Target volume per atom of CaCO3 (Pnma) and the biaxial strain in the (001) plane that yields it

This section determines the biaxial strain in the (001) plane that gives CaCO3 (Pnma) a volume per atom of 13.01 Å³, within 0.01 Å³, from PBE calculations in VASP 6.6.1. The available settings are limited to 0, +0.8, +1.6 and +2.4 %.

Our starting point is 0 %, with a result of 12.91 Å³.

We know that stretching a crystal usually gives it more volume. As the present value is too low, the search continues with +0.8 % and obtains 12.96 Å³.

From a straight line through the two most recent runs, the target lies at roughly +1.60 %. At +1.6 %, the closest available setting, we find 13.01 Å³.

This lies within the tolerance of the target, and the search ends here.